The search covers 10 crystals that contain aluminium, looking for a product of resistivity and mean free path of 16.891 ×10⁻¹⁶ Ω m² give or take 0.500 ×10⁻¹⁶ Ω m². Each candidate is calculated in turn, with AM05 in VASP. Values of Fermi velocity for the candidates come from earlier calculations and are given below.

| candidate | mean Fermi velocity (×10⁵ m/s) |
|---|---|
| TiAl3 (I4/mmm) | 4.63 |
| AlCu (CsCl type) | 8.85 |
| AlCo (CsCl type) | 3.24 |
| AlP2 (P6/mmm) | 12.83 |
| AlRu (CsCl type) | 5.71 |
| AlAu2 (I4/mmm) | 11.55 |
| AlRh (CsCl type) | 5.74 |
| AlNi (P4/mmm) | 7.12 |
| AlRe2 (I4/mmm) | 4.90 |
| ScAl3 (Cu3Au type) | 7.20 |

Earlier results for crystals that contain aluminium show that those with a higher Fermi velocity mostly have a smaller product of resistivity and mean free path. This guides the choice here, though the rule is drawn from crystals that contain aluminium only. The search starts with AlCu, whose product of resistivity and mean free path comes out at 9.125 ×10⁻¹⁶ Ω m². Below the target, so the search moves to a lower Fermi velocity. AlCo, with 3.24 ×10⁵ m/s, gives 16.804 ×10⁻¹⁶ Ω m². Having found the crystal that meets the target, the search stops after two runs.